**Search among crystals that contain gallium by band gap**

A band gap of 1.20 eV, within 0.10 eV, is the target for a search among 14 crystals that contain gallium. Each candidate is calculated in turn with LDA in SIESTA 5.4.2. Structural relaxation had been carried out separately, with r2SCAN, prior to these calculations.

Values of mean atomic mass, already known, are tabulated for the candidates below.

| candidate | structure | mean atomic mass (u) |
|---|---|---|
| Al2GaAs2P | I-4m2 | 50.75 |
| AlGaIn2O6 | Cm | 42.23 |
| Ga2In3As3P2 | R3m | 77.06 |
| Ga3In5Pt4 | P-43m | 130.30 |
| Al5GaP2N4 | P3m1 | 26.88 |
| YSc4Al4GaN10 | C2 | 29.32 |
| Li3AlGa2Se3S3 | Cm | 43.36 |
| HfTi5Ga4 | P4/m | 69.67 |
| Ga4Cl7 | R-3m | 47.91 |
| ZnAlGaS4 | I-4 | 41.48 |
| Al2GaN3 | P4/nmm | 27.62 |
| GaIn2AsP2 | Cc | 72.71 |
| GaInSbAs | Pm | 95.31 |
| GaAl3As4 | R3m | 56.29 |

A trend is known from earlier results for crystals that contain gallium: a higher mean atomic mass mostly goes with a smaller band gap. It is applied here to guide the choice.

The first candidate is Ga4Cl7, with a calculated band gap of 2.83 eV. With the result too high, GaInSbAs is calculated next, as its mean atomic mass of 95.31 u is higher. The value obtained is 0.00 eV. A straight line through the last two results puts the target at a mean atomic mass of about 75.21 u. Of the remaining candidates, Ga2In3As3P2 comes nearest (77.06 u) and gives 0.00 eV. As the last value lies below the target, Al2GaAs2P, with a lower mean atomic mass of 50.75 u, follows. It yields 1.35 eV. A straight-line estimate through the last two results gives a mean atomic mass of about 53.67 u. The nearest remaining candidate, GaAl3As4 at 56.29 u, yields 1.19 eV. This result is close enough to 1.20 eV, and the crystal is taken as the one sought. In total, five runs were made.